For Ta2NbN3 (P-6), we searched for the share of Ta replaced by Bi that brings the density of states near the Fermi level to 0.146 states/eV per atom, allowing a deviation of 0.006 states/eV per atom, using PBE as implemented in VASP. Runs are available at 0, 8.33, 16.67 and 25 % and at no other settings.

Our first calculation was done at 0 %. It yields 0.124 states/eV per atom. Because the first run was already at a limit of the range and came out too low, the remaining choices all fall on one side. 8.33 % was next in line and produced 0.148 states/eV per atom.

This is within the tolerance of the target value, so the search ends here after two runs. An interpolation between the runs places a value of exactly 0.146 states/eV per atom at roughly 7.64 %.